Target: a Young's modulus of 44.4 GPa, within 1.0 GPa. Candidates: 12 crystals of space group P3m1. Method: PBE+D3(BJ) in the unnamed code, one calculation per candidate.

For every candidate, earlier calculations provide the volume per atom, listed below.

| candidate | volume per atom (Å³) |
|---|---|
| Sc2TeSe | 23.856 |
| ScInGeS | 24.436 |
| Re2SeS3 | 17.364 |
| Ga2TeSe | 27.281 |
| Sn2Se3S | 24.803 |
| NaInI4 | 34.649 |
| Ge3SeS5 | 19.859 |
| PtSnSe2S2 | 21.757 |
| Ti2Se3S | 19.906 |
| Al3Ga5Se8 | 24.474 |
| AlGa3Te2Se2 | 27.239 |
| TiSn3Se4S4 | 23.031 |

Among crystals of space group P3m1, a larger volume per atom has mostly gone with a lower Young's modulus in earlier results. That is used here to pick candidates.

Candidate one is Re2SeS3, and it gives 76.2 GPa. Too high, so the next pick has a larger volume per atom. That is Sn2Se3S, at 24.803 Å³, and it comes out at 51.1 GPa. Joining the last two results with a straight line suggests a volume per atom near 26.789 Å³. Among those left, AlGa3Te2Se2 is nearest with 27.239 Å³. It comes out at 44.1 GPa. This crystal meets the target, so the search is done.